The biaxial strain in the (110) plane at which MgC2 (rutile) reaches a target mean nearest-neighbour distance

At which biaxial strain in the (110) plane does the mean nearest-neighbour distance of MgC2 (rutile) come to 1.5536 Å, within 0.0005 Å? Calculations with r2SCAN, run in the unnamed plane-wave code, are used to find out. Calculations are available only at -0.8, 0, +0.8 and +1.6 %.

At −0.8 %, the first calculation gives 1.5472 Å.

At this stage the result is too low. It is known that stretching a crystal usually moves its atoms apart, so the search moved to +0.8 %, which gave 1.5534 Å. That is close enough to the target of 1.5536 Å, and the search stops after two runs.